This search addresses the biaxial strain in the (10-10) plane at which Li4NCl (R-3m) attains a volume per atom of 12.4 Å³ (tolerance 0.1 Å³), using GPAW at the WC level. Calculations were restricted to -1.5, 0, +1.5 and +3 %.

An initial run at 0 % yields 12.7 Å³. The current value was too high. Given that stretching a crystal usually gives it more volume, a run at -1.5 % was carried out, and 12.4 Å³ was found. The target of 12.4 Å³ is thus met within the tolerance, and no further runs were required.